Among 15 crystals that contain lead, one with a bulk modulus of 28 GPa, within 5 GPa, is sought. Candidates are calculated one at a time with PET-OMat-S in UPET.

Known values of volume per atom from earlier calculations:

```json
[
  {"candidate": "Si3Pb2C5", "structure": "P3m1", "volume per atom (Å³)": 13.581},
  {"candidate": "Ni2HgPb", "structure": "P-6m2", "volume per atom (Å³)": 18.370},
  {"candidate": "Pb7Te6Se", "structure": "C2/m", "volume per atom (Å³)": 34.672},
  {"candidate": "MgZnPb2Te4", "structure": "Cm", "volume per atom (Å³)": 34.875},
  {"candidate": "SnPb3S4", "structure": "Cmmm", "volume per atom (Å³)": 26.530},
  {"candidate": "Ge2SnPb", "structure": "Cm", "volume per atom (Å³)": 31.688},
  {"candidate": "Pb3TeSeS", "structure": "P3m1", "volume per atom (Å³)": 30.697},
  {"candidate": "RbPbI2Br", "structure": "P4/mmm", "volume per atom (Å³)": 48.731},
  {"candidate": "Ge6SnPb", "structure": "P3m1", "volume per atom (Å³)": 27.344},
  {"candidate": "ZnWPb2O6", "structure": "Fm-3m", "volume per atom (Å³)": 13.348},
  {"candidate": "Si10GePb", "structure": "Cm", "volume per atom (Å³)": 22.026},
  {"candidate": "Zn2HgPbTe4", "structure": "Cm", "volume per atom (Å³)": 34.168},
  {"candidate": "SnPb2Se3", "structure": "P-3m1", "volume per atom (Å³)": 29.274},
  {"candidate": "Pb5SeS4", "structure": "C2/m", "volume per atom (Å³)": 27.647},
  {"candidate": "Pb5TeS4", "structure": "R-3m", "volume per atom (Å³)": 28.615}
]
```

The choice is guided by earlier results for crystals that contain lead: where the volume per atom is larger, values of bulk modulus are mostly lower. For Pb5TeS4, the first candidate, the bulk modulus is 47 GPa. This is above the target. A candidate with a larger volume per atom should help, and Zn2HgPbTe4 has one, at 34.168 Å³. Its result is 23 GPa. This is the crystal that was looked for, and the search ends.